Target: density of 11.8 g/cm³, within 0.2 g/cm³, among 12 crystals of space group P4/mmm. Method PET-OMAD-S, program UPET, one candidate per run.

Already available for all candidates is the mean atomic mass:

```
candidate      mean atomic mass (u)
Al3Cu2Ir                         67
Y2BiAs                          115
TaNbMo2                         116
Cd4CuPt                         118
PtGe3TeSe3                       97
TaAlRu2                         103
Li2ClF                           17
SnPbSeS                         109
Ba2Ca2Zn3HgO8                    55
Ag6AsP                           94
NiCu                             61
CoRuSi2                          54
```

For crystals of space group P4/mmm, a higher mean atomic mass has mostly been found together with a higher density in earlier results. The next candidate was selected on this basis.

Starting with Al3Cu2Ir, a density of 8.5 g/cm³ is obtained. Since the result is too low, TaAlRu2 follows, its mean atomic mass being higher at 103 u. It gives 11.9 g/cm³. This crystal is the one sought, and the search ends here.